**Finding the pressure that sets the density of LaYMgO4 (I4mm)**

The goal is a density of 6.096 g/cm³ for LaYMgO4 (I4mm), within 0.010 g/cm³. We vary the pressure and calculate with PET-MAD-S 1.6 in UPET. Calculations are available only at 0, 2, 4 and 6 GPa.

The search begins at 0 GPa, with a result of 5.933 g/cm³. Because pressure raises the density, a result that is too low points to 2 GPa. That setting gives 6.013 g/cm³. A straight line through the last two points meets the target near 4.1 GPa. We take 4 GPa, the nearest setting, which gives 6.090 g/cm³. It matches the target of 6.096 g/cm³ within the tolerance. No further runs are needed.